It is to be found which of 16 crystals of space group P3m1 reaches a mean nearest-neighbour distance of 2.75 Å to within 0.04 Å. For this, PBE calculations in CP2K are run on one candidate at a time.

The mean atomic mass of each candidate is already known and is listed below.

| candidate | mean atomic mass (u) |
|---|---|
| Pb2SbBr | 154.0 |
| ScB2N3 | 18.1 |
| HfTaCN | 96.4 |
| B5SbN6 | 21.7 |
| Cd2TeO | 92.1 |
| Cd4TeSeS2 | 90.0 |
| SrGaGeH | 57.7 |
| GaIn5SbAs5 | 95.0 |
| InBPN | 42.7 |
| BaSrPt2AsP | 120.2 |
| Si2Ge2SnC | 55.4 |
| Zn3CdSe2S2 | 66.3 |
| GaIn2AsP2 | 72.7 |
| ZnCd2Se3 | 87.9 |
| CaTiSeO2 | 39.8 |
| Si4Ge2SnC3 | 41.2 |

Among crystals of space group P3m1, a higher mean atomic mass has mostly been found together with a larger mean nearest-neighbour distance in earlier results. The choice of the next candidate is guided by this.

A first calculation was made for GaIn5SbAs5, giving 2.66 Å. To bring the result up, a candidate with a higher mean atomic mass is needed. The next calculation is for HfTaCN, with a mean atomic mass of 96.4 u, and gives 2.26 Å. Contrary to the rule of thumb, HfTaCN gave a value further from the target, which shows that the mean atomic mass does not decide the matter alone. The search was then continued. Since the result was too low, Pb2SbBr was chosen next for its higher mean atomic mass of 154.0 u. A value of 3.14 Å was obtained. According to a straight line through the last two results, a mean atomic mass of about 128.5 u is needed. The nearest remaining candidate, BaSrPt2AsP (120.2 u), gave 2.76 Å. The result matches the target, 2.75 Å, and this crystal is accepted. The search is completed after four runs.